A band gap of 1.187 eV, within 0.200 eV, is sought among 10 crystals that contain oxygen. The band gap of each candidate is obtained separately from a vdW-DF-cx calculation in SIESTA. Values of the formation energy from earlier calculations are available for all candidates and are shown below.

| candidate | structure | formation energy (eV/atom) |
|---|---|---|
| ZrTiPb2O6 | Pmm2 | -2.64 |
| Li3Al2GaO6 | C2/m | -2.65 |
| MgZnAl2Ga2O8 | Imm2 | -2.53 |
| HfWO5 | I4mm | -2.70 |
| MgZnO2 | Cm | -2.31 |
| CaCdO2 | P4/mmm | -2.03 |
| KLuIrO4 | I4mm | -1.94 |
| MgPbO2 | P4/nmm | -1.79 |
| GeSnO4 | P2_1/c | -1.69 |
| La2ScAlO6 | R-3 | -3.78 |

Earlier results for crystals that contain oxygen show that those with a higher formation energy mostly have a smaller band gap, and this guides the choice of candidates. The search opens with KLuIrO4, for which the result is 0.000 eV. The value is too low, which points to a lower formation energy. The next choice, MgZnAl2Ga2O8 at -2.53 eV/atom, yields 3.397 eV. The last two results, taken on a straight line, point to a formation energy of about -2.15 eV/atom, so CaCdO2 is chosen, whose formation energy of -2.03 eV/atom is closest among those left. It gives 0.000 eV. By a linear estimate from the last two results, the target corresponds to a formation energy near -2.20 eV/atom. The closest remaining candidate is MgZnO2 (-2.31 eV/atom), which yields 2.020 eV. The search ends here without a match. Taken together, the results so far and the rule that guided the search place the formation energy of the wanted crystal between -2.31 eV/atom and -2.03 eV/atom, yet none of the untried candidates falls in that range. The closest value found was that of MgZnO2, at 2.020 eV.